**A transverse speed of sound to order: choosing from crystals of four elements**

Using SevenNet-0 in SevenNet, I searched 11 crystals of four elements for a transverse speed of sound of 1.952 km/s, within 0.100 km/s, one calculation at a time. The table gives the mean atomic mass of each candidate, which I knew beforehand:

| candidate | structure | mean atomic mass (u) |
|---|---|---|
| Cu3Ag3Au2Sn4 | P2/m | 115 |
| Hf2VWC4 | C2/m | 80 |
| LuScAl2O6 | P4/mmm | 37 |
| Al3CoNiRu | P4mm | 50 |
| Sc2FeRuO6 | R3 | 34 |
| Sr2ZrPbO6 | P4mm | 57 |
| LaAl2BiO6 | P4/mmm | 50 |
| Zn4SiSnO8 | I-4 | 38 |
| In6Co2CuAu3 | P2/m | 122 |
| Hf2Ti3MoN6 | Cm | 57 |
| Nb2Cr2CN | P4mm | 53 |

Among crystals of four elements, earlier results suggest that a higher mean atomic mass mostly goes with a lower transverse speed of sound. That gave me a way to choose.

First up is Nb2Cr2CN, with a transverse speed of sound of 3.061 km/s. That is too high, so next comes a crystal with a higher mean atomic mass: Hf2VWC4, with 80 u. It gives 2.858 km/s. Since the value is too high, I chose Cu3Ag3Au2Sn4, with a mean atomic mass of 115 u, which is higher. The result is 0.918 km/s. After three runs, the search ends without a match. Going by the results so far and the rule I used to steer the search, the crystal I was after should have a mean atomic mass between 80 u and 115 u. Yet none of the candidates I had not tried falls in that range. The closest I came was Hf2VWC4, at 2.858 km/s.